The question here is which of 17 crystals that contain tellurium has a formation energy of -1.38 eV/atom, within 0.10 eV/atom. I calculated the formation energy for one candidate at a time with PBE in VASP.

Below, each candidate is listed with its mean atomic mass, which is already known.

```
candidate   structure  mean atomic mass (u)
MgSnTeSe       P4/mmm                    87
TaTeO            Cmmm                   108
Zn5Hg3Te8        P3m1                   122
SnTeO5           Pnma                    47
Tl2Te5           I4/m                   150
NaScTeS           R3m                    57
CuAu2TeS3I         Cm                   101
Zr2TeO3          Pmm2                    60
Au6TeC          P-6m2                   165
Zr2MoSnTe8       P2/m                   118
Y4TeSeO4         Cmmm                    63
Fe3TeO6            R3                    39
LaAgTeS        P2_1/c                   102
CdSnTe2          R-3m                   122
Tl6TeO6           R-3                   112
CdSn4Te4Se       I4mm                   118
RbTeSeO6         Imma                    43
```

In earlier results for crystals that contain tellurium, those with a higher mean atomic mass mostly had a higher formation energy. I relied on this when choosing the next candidate.

A first calculation for CdSnTe2 gave -0.28 eV/atom.

The value was too high. MgSnTeSe has a lower mean atomic mass (87 u) and gave -0.61 eV/atom.

This is too high, so I turned to a crystal with a lower mean atomic mass: NaScTeS, whose mean atomic mass is 57 u. It gave -1.41 eV/atom.

This crystal is the one that was sought, and the search ended after three runs.